Among 8 crystals of space group P1, one with an effective electron mass of 1.083 mₑ, within 0.040 mₑ, was sought. The effective electron mass was calculated for one candidate at a time with CP2K at the PBE level.

The table below gives the band gap of each candidate, as obtained in earlier calculations.

| candidate | band gap (eV) |
|---|---|
| GaInSiGeO7 | 2.4 |
| Li2In2SiGe3O12 | 2.6 |
| Ge2SnS2O4 | 1.5 |
| Zr3HfO8 | 3.7 |
| AlGa4InAs3P3 | 0.6 |
| Li2Ga2SiGe3O12 | 3.0 |
| Li2Al2SiGe3O12 | 3.5 |
| AlGa2In3N6 | 0.8 |

In earlier results for crystals of space group P1, candidates with a larger band gap mostly showed a larger effective electron mass as well. The search is directed accordingly. For Ge2SnS2O4, calculated first, the result was 0.359 mₑ. Since the last result was too low, a candidate with a larger band gap was taken. For Li2Ga2SiGe3O12 (3.0 eV), 0.370 mₑ was obtained. The value falls short of the target. Accordingly, Zr3HfO8, whose band gap is larger at 3.7 eV, was calculated next and yielded 1.594 mₑ. A linear estimate from the last two results indicated a band gap of about 3.4 eV. The nearest remaining candidate, Li2Al2SiGe3O12 (3.5 eV), yielded 0.439 mₑ. The search was ended without a match. From the results obtained so far and the rule by which the search was guided, the band gap of the wanted crystal is expected to lie between 3.5 eV and 3.7 eV, but none of the untried candidates falls in that interval. The closest result was obtained for Zr3HfO8, with 1.594 mₑ.